## Finding the pressure that gives Pt2Si (P6_3/mmc) a target change in volume per atom

Target: a change in volume per atom of -5.3 % for Pt2Si (P6_3/mmc), give or take 0.2 %. The setting to find is the pressure. Calculations are done with PBEsol in Quantum ESPRESSO 7.5. The available settings are 4, 8, 12 and 16 GPa. There are no runs at any other setting.

The first calculation, at 4 GPa, yields -2.0 %.

We started at one end of the settings and landed too high. So the search continues on the only side left, with 12 GPa, giving -5.4 %.

That is within the tolerance, so the search stops here.